### Choosing the pressure for a wanted change in volume per atom of H11C23S2O2F5 (P-1)

Which pressure brings the change in volume per atom of H11C23S2O2F5 (P-1) to -6.657 %, within 0.400 %? rVV10 calculations in the unnamed code give the answer. The only available settings are 0.5, 1, 1.5 and 2 GPa.

First run at 1 GPa: -5.475 %. Too high. One run gives no direction, so the second is at 2 GPa, giving -9.121 %. Drawing a straight line through the last two results puts the target near 1.32 GPa. The closest available setting is 1.5 GPa, which gives -7.380 %. The results for 1 GPa and 1.5 GPa lie on either side of the target -6.657 %, but neither is within tolerance. The closest is 1.5 GPa at -7.380 %. A straight line between the two results reaches the target at about 1.31 GPa.